### Matching a given formation energy among crystals of space group Immm

Which of 8 crystals of space group Immm has a formation energy of -2.163 eV/atom, within 0.100 eV/atom? To answer this, the formation energy is computed for each candidate in turn, with PBE+D3(BJ) in SIESTA 5.4.2. The table below lists the mean nearest-neighbour distance of each candidate as obtained in earlier calculations.

\begin{tabular}{lr}
\hline
candidate & mean nearest-neighbour distance (Å) \\
\hline
Mg6SiGe2 & 2.735 \\
Ca2BeF6 & 1.987 \\
Mg3Zn2Se5 & 2.663 \\
Ca2MgF6 & 2.236 \\
Cs2CdClF3 & 2.479 \\
Mg3Zn2S5 & 2.535 \\
Ca2ZnF6 & 2.252 \\
Mg3Zn2O5 & 2.110 \\
\hline
\end{tabular}

Among crystals of space group Immm, earlier calculations indicate that those with a larger mean nearest-neighbour distance generally also have a higher formation energy, and the selection was made on this basis.

The first calculation, for Ca2MgF6, yields a formation energy of -3.894 eV/atom. This result is too low, so a crystal with a larger mean nearest-neighbour distance is taken next: Mg3Zn2Se5, with 2.663 Å. It gives -0.985 eV/atom. A straight line through the last two results puts the target at a mean nearest-neighbour distance of about 2.490 Å. Of the remaining candidates, Cs2CdClF3 comes nearest, with 2.479 Å, and gives -2.471 eV/atom. By a straight line through the last two points, the target corresponds to a mean nearest-neighbour distance of about 2.517 Å. Mg3Zn2S5, with 2.535 Å, is the closest of the remaining crystals and gives -1.351 eV/atom. Within the set of candidates, the search produced no match. According to the results and the rule governing the search, a mean nearest-neighbour distance between 2.479 Å and 2.535 Å would be required. No untried candidate has a value in this interval. The result closest to it was -2.471 eV/atom, for Cs2CdClF3.